Which of the 13 crystals of four elements reaches a volume per atom of 13.4 Å³, within 0.6 Å³? We answer this by calculating candidates one at a time with r2SCAN in VASP.

The following table lists the mean atomic mass of each candidate, known before the search.

<table>
<tr><th>candidate</th><th>structure</th><th>mean atomic mass (u)</th></tr>
<tr><td>Al4NiPt2Rh</td><td>Cmmm</td><td>82.46</td></tr>
<tr><td>Ga2CuPSe2</td><td>I-4m2</td><td>65.32</td></tr>
<tr><td>Sc3Al2BN6</td><td>Amm2</td><td>23.64</td></tr>
<tr><td>Zr2HfTiO8</td><td>Cmm2</td><td>44.73</td></tr>
<tr><td>Ba3TiSn2O9</td><td>P4/mmm</td><td>56.08</td></tr>
<tr><td>Al7BSb4As4</td><td>Pm</td><td>61.65</td></tr>
<tr><td>Ga3In3As5P</td><td>P1</td><td>79.93</td></tr>
<tr><td>SrTi2SnO6</td><td>P4mm</td><td>39.81</td></tr>
<tr><td>Nb2WCN2</td><td>I4mm</td><td>68.28</td></tr>
<tr><td>Ga6Sb2P3N</td><td>P3m1</td><td>64.07</td></tr>
<tr><td>Ca2SnPI3</td><td>P4/mmm</td><td>87.22</td></tr>
<tr><td>CsNa2ScF6</td><td>I4/m</td><td>33.78</td></tr>
<tr><td>GaInB2N4</td><td>P-42m</td><td>32.77</td></tr>
</table>

We let earlier results guide the search. For crystals of four elements, those with a higher mean atomic mass have mostly shown a larger volume per atom.

The search begins with Ga6Sb2P3N, with a volume per atom of 21.4 Å³. The target lies lower, so we went to a crystal with a lower mean atomic mass: SrTi2SnO6, at 39.81 u, which gives 12.4 Å³. The last two results define a straight line that reaches the target at a mean atomic mass of about 42.51 u. Among those left, Zr2HfTiO8 is closest (44.73 u), and its result is 12.1 Å³. For Zr2HfTiO8 the value went the wrong way, which shows that the mean atomic mass alone does not decide the outcome. Since the value is too low, we picked Ba3TiSn2O9, which has a higher mean atomic mass of 56.08 u. The result is 13.7 Å³. This is within the tolerance, so this crystal is the one sought.